Using PBEsol in the unnamed code, we looked for the strain along [1-100] under uniaxial stress at which the volume per atom of GeO2 (P3_121) comes to 13.52 Å³, allowing a deviation of 0.01 Å³. Calculations are available only at -1.6, -0.8, 0, +0.8 and +1.6 %, so the answer is limited to these settings.

A first calculation at 0 % yields 13.64 Å³. It is known that stretching a crystal usually gives it more volume. As the value so far is too high, the search turned to -0.8 %, where the result was 13.58 Å³. From a straight line through the two latest points, the target should lie at about -1.60 %. The closest setting, -1.6 %, gives 13.52 Å³. This lies within the tolerance around the target of 13.52 Å³, so the search ends after three runs.